We seek the strain along [111] under uniaxial stress that brings the mean nearest-neighbour distance of Ni3S4 (Fd-3m) to 2.1994 Å. The tolerance is 0.0007 Å. Calculations use r2SCAN in the unnamed code. Calculations are available only at -1.5, 0, +1.5 and +3 %.

We start at 0 %. This gives 2.1974 Å. The value so far is too low. Since stretching a crystal usually moves its atoms apart, the next run uses +1.5 %. It gives 2.2011 Å. No setting meets the tolerance. The target of 2.1994 Å lies between the results for 0 % and +1.5 %, two neighbouring settings. The closer one is +1.5 %, with 2.2011 Å. A straight line between the two results reaches the target near +0.8 %.